At which biaxial strain in the (001) plane does the mean nearest-neighbour distance of B4SbAs3 (Cm) come to 2.0727 Å? The tolerance is 0.0020 Å. To answer this, I ran AM05 calculations in SIESTA 5.4.2. We were limited to runs at -3, -2, -1 and 0 %.

The search begins at −3 %. Here the result is 2.0610 Å.
So far the result is too low. Since stretching a crystal usually moves its atoms apart, the next setting should be −1 %. The run with −1 % gives 2.0846 Å.
A linear estimate from the last two runs puts the target near −2.0 %. The closest setting I can use is −2 %. The result there is 2.0728 Å.
This value is close enough to 2.0727 Å. No further runs are needed.